The aim here is a surface energy of 0.876 J/m² for CaSi2 (CdI2 type), to within 0.006 J/m², by adjusting the thickness of a film with (11-20) faces. Each trial is a calculation with PET-MAD-S 1.6 in UPET. The calculations can only be carried out at a fixed set of settings, namely 3.9, 5.8, 7.8 and 9.7 Å.

A first calculation at 5.8 Å yields 0.813 J/m². The value is below the target, but from one run we cannot yet tell which way the setting should change. A second run at 9.7 Å gives 0.767 J/m². Moving in that direction did not help, so we try 3.9 Å on the opposite side and obtain 0.880 J/m². That result lies within the tolerance, and the search ends here, after three runs.

Here are the same runs again, set out in a table in the sequence in which they were done.

| thickness (Å) | surface energy (J/m²) |
|---|---|
| 5.8 | 0.813 |
| 9.7 | 0.767 |
| 3.9 | 0.880 |